Target lattice parameter a: candidates among crystals with the Heusler structure

We search 13 crystals with the Heusler structure for a lattice parameter a of 5.997 Å, allowing 0.050 Å. The lattice parameter a of each candidate is computed separately with PET-OMAD-S in UPET. For every candidate, the mean atomic mass is known beforehand and given below.

```
candidate  mean atomic mass (u)
ZrGaNi2                    69.6
ZrCdAg2                   104.8
TiInAg2                    94.6
TaGaNi2                    92.0
CdAg2Au                   131.3
SrCaHg2                   132.2
LaMg2Ag                    73.8
TiAlPd2                    71.9
YInPd2                    104.1
LiAl2Cu                    31.1
YInAu2                    149.4
Y2ZnHg                    110.9
LiIn2Ir                   107.2
```

In earlier results for crystals with the Heusler structure, the mean atomic mass and the lattice parameter a mostly rose together, with a higher mean atomic mass matching a larger lattice parameter a. This informs which candidate comes next. The first candidate is LiIn2Ir, and its lattice parameter a comes out as 6.447 Å. Too high. The next choice is LaMg2Ag, whose mean atomic mass of 73.8 u is lower, and its result is 7.231 Å. Against the rule of thumb, LaMg2Ag took the value further from the target. The mean atomic mass alone does not decide the outcome, and we go on. To bring the value down, the next candidate has a lower mean atomic mass. This is LiAl2Cu at 31.1 u, giving 5.980 Å. The result is close enough to 5.997 Å, and this crystal completes the search.